Target: a density of 10.112 g/cm³ for WMoSiC (Pmm2), within 0.008 g/cm³. Calculations with PBE in Quantum ESPRESSO search over biaxial strain in the (100) plane. The search is limited to runs at -0.5, 0, +0.5 and +1 %.

The first run, at 0 %, gives 10.220 g/cm³. So far the result is too high, and stretching a crystal usually lowers its density. The search therefore moves to +0.5 %: 10.166 g/cm³. A straight line through the last two runs reaches the target at about +1.00 %. The nearest available setting, +1 %, gives 10.111 g/cm³. The result lies within tolerance, and the search is complete after three runs.